**Search over biaxial strain in the (001) plane for a chosen mean nearest-neighbour distance of Mg2ZnCdO4 (Amm2)**

PBEsol calculations in VASP 6.6.1 are used to find the biaxial strain in the (001) plane at which Mg2ZnCdO4 (Amm2) has a mean nearest-neighbour distance of 1.9787 Å, to within 0.0020 Å. Runs are limited to -2.4, -1.2, 0, +1.2 and +2.4 %.

Run 1 at +1.2 % yields 1.9931 Å. Current value: too high. It is known that stretching a crystal usually moves its atoms apart. This points to 0 % as the next setting, and it gives 1.9856 Å. The last two points put the target near -1.1 % on a straight line. Run at -1.2 %, the nearest available, gives 1.9785 Å. This meets the target within the tolerance, and no further runs are needed.